I want to find which of the 9 crystals with the zinc-blende structure reaches a lattice parameter a of 6.22 Å, within 0.02 Å. To answer this I calculate one candidate at a time with mBEEF in VASP 6.6.1. The table below gives the known mean atomic mass of each candidate.

| candidate | mean atomic mass (u) |
|---|---|
| CdSe | 95.7 |
| TaC | 96.5 |
| GaSb | 95.7 |
| MgSe | 51.6 |
| PdGe | 89.5 |
| HgSe | 139.8 |
| ZnSe | 72.2 |
| ZnTe | 96.5 |
| TaSn | 149.8 |

I picked the candidate using earlier results for crystals with the zinc-blende structure, where the lattice parameter a is mostly larger when the mean atomic mass is higher. The first candidate is GaSb, with a lattice parameter a of 6.16 Å. The value lies below the target, which points to a higher mean atomic mass. The next candidate is TaC, with 96.5 u, and it yields 4.79 Å. Contrary to the rule, TaC ends up further from the target. Mean atomic mass does not decide everything, and the search goes on. Since the result is below the target, I picked a crystal with a higher mean atomic mass: TaSn, at 149.8 u. It gives 6.23 Å. This crystal meets the criterion, so I stopped after three runs.